Tuning HfTiO4 (I-4m2) to a wanted mean nearest-neighbour distance by varying the pressure

The question is at which pressure the mean nearest-neighbour distance of HfTiO4 (I-4m2) reaches 1.948 Å, within 0.003 Å. I answered it with LDA calculations in Quantum ESPRESSO. The choice is limited to 0, 5, 10 and 20 GPa, so any answer has to be one of those.

I started at 0 GPa, which gives 1.962 Å.

At this point the result is too high. The physics helps here: pressure usually brings the atoms closer together. So 5 GPa is the sensible next step, and it returns 1.948 Å. The run at 5 GPa gives 1.948 Å, which meets the target of 1.948 Å. In all, that was two runs.